Selecting among crystals of three elements by band gap

Using mBJ+SOC in VASP, the band gap was computed candidate by candidate to find, among 9 crystals of three elements, one at 5.3 eV within 0.1 eV. The geometries were taken from an earlier relaxation with PBE.

The mean atomic mass, already known for every candidate, is listed in the following table.

```
candidate	structure	mean atomic mass (u)
YHSe	P-6m2	56.3
ZrHfO4	P-4m2	55.6
CdZnS2	P-4m2	60.5
PbTiO3	P4mm	60.6
ZnCdSe2	P-4m2	83.9
PbZrO3	P4mm	69.3
In2AsP	P-4m2	83.9
ZnCdTe2	P-4m2	108.2
In2PN	P-4m2	68.7
```

Candidates were chosen according to earlier findings for crystals of three elements, in which a higher mean atomic mass mostly accompanied a smaller band gap.

The first candidate was PbZrO3, with a calculated band gap of 3.0 eV. To raise the result, we selected YHSe, whose mean atomic mass of 56.3 u was lower, and obtained 2.4 eV. The result for YHSe moved away from the target, contrary to the rule of thumb, so the mean atomic mass did not determine the outcome alone. The search continued. As the result was too low, ZrHfO4 followed, with a lower mean atomic mass of 55.6 u. It gave 5.3 eV. With 5.3 eV, ZrHfO4 satisfied the target, and the search ended after three runs.